We look for the biaxial strain in its plane at which Mo2SeS3 (single layer) has a minimum direct gap of 1.410 eV. A result within 0.009 eV of this counts as a match. All runs use PBE in CP2K 2026.2. We cannot choose any setting we like here. The only ones we can run are 0, +0.5, +1 and +2 %.

We begin at +1 %. This first run gives 1.500 eV. This is too high. From one run alone we cannot tell which way to move, so a second run is made at +2 %. It gives 1.407 eV. This is close enough to the target of 1.410 eV, so the search ends after two runs.